### Finding the biaxial strain in the (100) plane that gives MnFeNi2 (Imm2) its desired in-plane stress

At which biaxial strain in the (100) plane does the in-plane stress of MnFeNi2 (Imm2) reach −1.2 GPa, within 0.3 GPa? Calculations with PBEsol in VASP are used to answer this question. Within this study, a crystal can be computed at -1, -0.5, +0.5 and +1 % only.

The first run, at +0.5 %, gives 1.2 GPa. It is well established that more stretching needs more tensile stress. As the current result was too high, the setting −0.5 % was the sensible next choice, and it returned −1.3 GPa. The value is acceptably close to −1.2 GPa, and no further runs are required. Interpolation suggests that the precise value of −1.2 GPa lies at around −0.460 %.